### The strain along [100] under uniaxial stress at which ZrHfTa2O8 (Pm) reaches a given volume per atom

Using PBEsol in VASP, we look for the strain along [100] under uniaxial stress that gives ZrHfTa2O8 (Pm) a volume per atom of 10.821 Å³, within 0.010 Å³. For this question the available settings are -4.5, -3, -1.5 and 0 %, and the answer must be drawn from among them.

Starting at 0 %, we find 10.896 Å³. The value so far is too high. Since stretching a crystal usually gives it more volume, the next setting lies on the side that corrects this, and it is -3 %. It gives 10.796 Å³. Since the target falls between the results at -3 % and 0 %, we choose -1.5 %, which lies between them, and obtain 10.852 Å³. Neither -3 % nor -1.5 % gives a result within the tolerance, although the target of 10.821 Å³ lies between them and they are neighbours among the available settings. Of the two, -3 % is closer, at 10.796 Å³. Drawing a straight line between the two results, one reaches the target at about -2.3 %.